In this example we search for a value of the biaxial strain in the (0001) plane. At that value, the longitudinal speed of sound of SiGe (wurtzite) should be 6.033 km/s, give or take 0.020 km/s. We use PBEsol in Quantum ESPRESSO for every run. Only the following settings can be chosen for a run: 0, +1.2, +2.4 and +3.6 %.

At 0 %, the first calculation yields 6.318 km/s. The first run sat at one end of the range of settings, and its result came out too high. That leaves settings on one side only. The next run, at +2.4 %, gives 6.020 km/s.

This value lies within the tolerance. The search ends after two runs. We can also estimate the exact setting. Interpolating between the runs, exactly 6.033 km/s is reached at about +2.30 %.